Among 15 crystals that contain cadmium, a crystal with a minimum direct gap of 1.139 eV within 0.040 eV is sought. The minimum direct gap is calculated for one candidate at a time, with PBEsol in GPAW 26.7.0. The calculations were performed on structures relaxed in advance with r2SCAN.

For every candidate, the mean atomic mass is available in advance, as listed here.

| candidate | structure | mean atomic mass (u) |
|---|---|---|
| ZnCdC2O6 | R-3 | 29.78 |
| Zn3CdTe2S2 | Cmm2 | 78.48 |
| ZnCd3S4 | I-42m | 66.36 |
| ScInCd2O5 | P6_3/mmc | 51.62 |
| Zn3Cd5Se4S4 | Cm | 75.14 |
| Cd7Te5SeS | Cm | 109.71 |
| BeCd2SeS2 | P3m1 | 62.82 |
| Mg3CdTe2S2 | Cmm2 | 63.08 |
| AlInCd2O5 | P6_3/mmc | 49.62 |
| Cd6Se5S | Cm | 91.78 |
| Cd3SeS2 | Imm2 | 80.05 |
| MgCdHg2Te4 | Pmm2 | 131.04 |
| Cd4TeSeS2 | Cm | 90.04 |
| ZnCd3S4 | Pm | 66.36 |
| CsCdIBr2 | P4/mmm | 106.41 |

Among crystals that contain cadmium, a higher mean atomic mass has mostly gone with a smaller minimum direct gap in earlier results. The choice of candidate is guided by this. The search starts with MgCdHg2Te4, which gives 0.248 eV. With the result too low, CsCdIBr2 is calculated next, as its mean atomic mass of 106.41 u is lower. The value obtained is 0.577 eV. A straight-line estimate through the last two results gives a mean atomic mass of about 64.34 u. The nearest remaining candidate, Mg3CdTe2S2 at 63.08 u, yields 1.333 eV. The last two results, joined by a straight line, point to a mean atomic mass of about 74.20 u. The candidate Zn3Cd5Se4S4, with 75.14 u, lies closest and gives 0.659 eV. As the last value lies below the target, ZnCd3S4 (I-42m), with a lower mean atomic mass of 66.36 u, follows. It yields 1.151 eV. This is the crystal that was looked for. The search is concluded after five runs.